Which of the crystals that contain zirconium has the formation energy we want?

We search 13 crystals that contain zirconium for one with a formation energy of -0.85 eV/atom, allowing 0.10 eV/atom either way. Each candidate is calculated on its own, with SevenNet-0 in SevenNet. Each candidate's mean nearest-neighbour distance is known from earlier calculations, as shown in this table:

```
candidate,mean nearest-neighbour distance (Å)
ZrCoNiSi2 (I-4m2),2.39
ZrTiGe2O6 (R3m),1.96
ZrVNiSi2 (I-4m2),2.47
ZrHfRe2Si2 (Amm2),2.59
Ba4ZrHfTi2O12 (I4/mmm),2.20
ZrTiSiGe (Pmm2),2.69
ZrHf2Ti3Al2Ni (Pm),2.69
Zr2SiSnO8 (I-4m2),1.86
ZrHf3WMoN6 (R3),2.22
PbZrO3 (Pbam),2.18
Zr3GeO8 (Cm),2.01
Zr3Hf4Al (P-6m2),3.10
ZrGeO3 (cubic perovskite),2.24
```

For crystals that contain zirconium, a larger mean nearest-neighbour distance mostly goes with a higher formation energy, as earlier results show. That helps us decide which candidate to try.

For Ba4ZrHfTi2O12, the first one we try, the formation energy is -3.23 eV/atom.

Too low. So we look for a larger mean nearest-neighbour distance and choose Zr3Hf4Al, at 3.10 Å. Its result is -0.11 eV/atom.

Since the result is too high, the next candidate should have a smaller mean nearest-neighbour distance. We take ZrTiSiGe (2.69 Å) and get -0.62 eV/atom.

If we draw a straight line through the last two results, the target falls at a mean nearest-neighbour distance of about 2.51 Å. The closest remaining candidate is ZrVNiSi2 (2.47 Å), which gives -0.67 eV/atom.

We are above the target, which points to a smaller mean nearest-neighbour distance. The next candidate is ZrCoNiSi2, with a mean nearest-neighbour distance of 2.39 Å, and it gives -0.82 eV/atom.

We have found our crystal, so the search is finished.